To find which of 11 crystals that contain niobium has a formation energy of −2.7311 eV/atom within 0.1000 eV/atom, I calculated the candidates one by one using the unnamed plane-wave code at the r2SCAN+rVV10 level. The candidates and their known mean atomic masses are as follows.

```
candidate      structure  mean atomic mass (u)
LaYNb2O8              C2                    45
Nb3MoS8             Imm2                    53
Li2Nb2ZnO7        I4/mmm                    31
Sr4TaNbAl2O12     I4/mmm                    44
Nb4Te5S3              Cm                    92
NbVO5                 Cm                    32
Nb2O5               Cmmm                    38
Nb2V2CN3            P4mm                    43
Nb3SnPb2O9         P-3m1                    64
Sr3CaNb2O9         P-3m1                    42
NbPtSe2S2           C2/m                    85
```

In earlier results for crystals that contain niobium, those with a higher mean atomic mass mostly had a higher formation energy. I relied on this when choosing the next candidate.

I began with Nb3MoS8, which gave −1.2237 eV/atom.

The value was too high. NbVO5 has a lower mean atomic mass (32 u) and gave −2.6783 eV/atom.

With this result inside the tolerance, this crystal is the one sought, found after two runs.